Mean nearest-neighbour distance of crystals of space group Pmma: selection of a candidate

Among 13 crystals of space group Pmma, one with a mean nearest-neighbour distance of 2.508 Å within 0.008 Å is sought. Each candidate is calculated separately using PBE+D3(BJ) in GPAW. For all candidates the mean atomic mass is known in advance. The values are:

| candidate | mean atomic mass (u) |
|---|---|
| WMoSe4 | 99.3 |
| TiWSe4 | 91.3 |
| MgZnO2 | 30.4 |
| WSnS4 | 71.8 |
| WMoSe6 | 94.2 |
| NbWS4 | 67.5 |
| TaWS4 | 82.2 |
| NbMoSe4 | 84.1 |
| ReMoSe4 | 99.7 |
| ReMoS4 | 68.4 |
| NbMoS4 | 52.8 |
| HfWS4 | 81.8 |
| WMoS4 | 68.0 |

For crystals of space group Pmma, earlier results indicate that the mean nearest-neighbour distance is mostly larger when the mean atomic mass is higher. This rule guided the next choice.

1. The search begins with NbWS4, which gives 2.418 Å.
2. Because the result is too low, HfWS4 is calculated next, as its mean atomic mass of 81.8 u is higher. It gives 2.445 Å.
3. The value is below the target, and WMoSe6, with a higher mean atomic mass of 94.2 u, is tried next. It gives 2.344 Å.
4. For WMoSe6, the result moved away from the target despite the rule of thumb. This indicates that mean atomic mass alone is not decisive. Since the value is too low, the next candidate should have a higher mean atomic mass. ReMoSe4 (99.7 u) is chosen and gives 2.513 Å.

Since the result agrees with 2.508 Å, this crystal is the one that was looked for.